### Si3Ge3N8 (P-6): setting the density by varying the biaxial strain in the (0001) plane

For Si3Ge3N8 (P-6), the biaxial strain in the (0001) plane is sought at which the density comes to 4.391 g/cm³ (within 0.010 g/cm³). Calculations with PBE+D3 in CP2K 2026.2 were used for this. It should be kept in mind that calculations are possible at -2, -1, 0, +1 and +2 % and at no other settings.

At +1 %, a value of 4.190 g/cm³ is obtained.

The value so far is too low. Since stretching a crystal usually lowers its density, the next run uses -1 %, which gives 4.328 g/cm³.

From a straight line through the two most recent results, the target should be met near -1.9 %. The run was made at -2 %, the nearest possible setting, giving 4.398 g/cm³.

The result is close enough to the target of 4.391 g/cm³, and three runs were needed in total.

For reference, the complete set of runs is given below, in the order in which they were performed.

```json
[
  {"strain (%)": 1, "density (g/cm³)": 4.190},
  {"strain (%)": -1, "density (g/cm³)": 4.328},
  {"strain (%)": -2, "density (g/cm³)": 4.398}
]
```